The question addressed is which thickness of a film with (110) faces brings the mean nearest-neighbour distance of NbC (zinc blende) to 2.0616 Å, within 0.0030 Å. Answers are obtained from PBE calculations carried out in VASP. Calculations are available only at the following settings: 3.4, 6.8, 10.3 and 13.7 Å.

The initial setting is 10.3 Å. This gives 2.0503 Å. The result lies below the target. To establish which way to proceed, the calculation is repeated at 3.4 Å, with the result 2.0097 Å. This step went in the wrong direction, so the search turns to 13.7 Å, on the opposite side. The result is 2.0603 Å. With this result inside the tolerance, the search is complete after three runs.

All runs of this study are tabulated below in the order of their execution.

```json
[
  {"thickness (Å)": 10.3, "mean nearest-neighbour distance (Å)": 2.0503},
  {"thickness (Å)": 3.4, "mean nearest-neighbour distance (Å)": 2.0097},
  {"thickness (Å)": 13.7, "mean nearest-neighbour distance (Å)": 2.0603}
]
```